Candidates from a set of 9 crystals with the half-Heusler structure are calculated in turn, with PET-MAD-S 1.6 in UPET, until one has a mean nearest-neighbour distance within 0.03 Å of 2.77 Å. The table gives the known mean atomic mass for every candidate.

| candidate | mean atomic mass (u) |
|---|---|
| YPtSb | 135 |
| TiPdSn | 91 |
| BaICl | 100 |
| LiAlSn | 51 |
| TiCoSb | 76 |
| BaIF | 94 |
| LiAlSi | 21 |
| BaIBr | 115 |
| CaHgBi | 150 |

The choice is guided by earlier results for crystals with the half-Heusler structure. In these, a higher mean atomic mass mostly accompanies a larger mean nearest-neighbour distance.

LiAlSi is calculated first and gives a mean nearest-neighbour distance of 2.56 Å. The value lies below the target. Next comes LiAlSn, which has a higher mean atomic mass, namely 51 u, and gives 2.78 Å. This crystal fulfils the condition. The search ends after two runs.